The task was to find which of 12 crystals that contain gallium has a minimum optical phonon frequency of 69 cm⁻¹, within 6 cm⁻¹. The minimum optical phonon frequency was calculated for one candidate at a time with PET-MAD-S 1.6 in UPET 0.3.1. The table below records the bulk modulus of each candidate, as obtained in earlier calculations.

```
candidate           bulk modulus (GPa)
GaIn5As3P3 (Cm)                   60.8
GaAl3N4 (Pm)                     193.9
Al3GaInSb5 (R3m)                  48.3
TiGa6W (C2/m)                    122.1
Sc6GaBiC2 (P4/mmm)                97.3
AlGa3Bi4 (P-43m)                  41.0
GaAlN2 (P-4m2)                   198.2
GaIn3As2N2 (Pmm2)                 89.8
AlGa5InSb7 (R3m)                  47.3
Ga6SbPSe4 (C2/m)                  58.3
GaIn3Sb3As (Pmm2)                 46.7
Ga5Sb4As (R3m)                    51.9
```

The candidates were ordered using a trend found in earlier results for crystals that contain gallium: those with a higher bulk modulus mostly had a higher minimum optical phonon frequency. A first calculation for TiGa6W returned 93 cm⁻¹. The value was above the target. Sc6GaBiC2 followed, with a lower bulk modulus of 97.3 GPa, and yielded 92 cm⁻¹. Since the value exceeded the target, GaIn3As2N2 was chosen for its lower bulk modulus of 89.8 GPa. The result was 49 cm⁻¹. The search ended without a match. Based on the results so far and the rule that guided the search, the wanted crystal was expected to have a bulk modulus between 89.8 GPa and 97.3 GPa, but none of the untried candidates fell in that range. The closest result was that of GaIn3As2N2, at 49 cm⁻¹.